# Finding a crystal with the wanted change in volume per atom among point defects in crystals that contain calcium

I looked for a crystal among 8 point defects in crystals that contain calcium with a change in volume per atom of 5.17 %, give or take 0.20 %. Each candidate was calculated in turn with r2SCAN in GPAW 26.7.0. I collected the distance to the site's neighbours of the candidates from earlier calculations in this table:

```
candidate,crystal structure,defect,mean distance to neighbours (Å)
CaHgGeSb2,P-6m2,25% Sc,3.536
CaSnPb2,P4/mmm,25% Sr,3.497
CaN2,I4/mmm,25% C,1.213
CaAl2,cubic Laves,"Ga-doped, cell of 24 atoms",2.837
CaAuAs,P6_3/mmc,25% La,3.296
SrCa4S5,R-3m,"Br-doped, cell of 30 atoms",3.031
CaF2,fluorite,"Te-doped, cell of 24 atoms",2.540
SrCa3F8,Pm-3m,12.5% O,2.624
```

In earlier results for point defects in crystals that contain calcium, the change in volume per atom is mostly smaller when the distance to the site's neighbours is larger. This trend guides the choice. For CaSnPb2 with 25% Sr, the first one I calculated, the change in volume per atom is 1.35 %. That is too low, so next is a crystal with a smaller distance to the site's neighbours: Te-doped CaF2, with 2.540 Å. It gives 5.28 %. Te-doped CaF2, at 5.28 %, meets the target.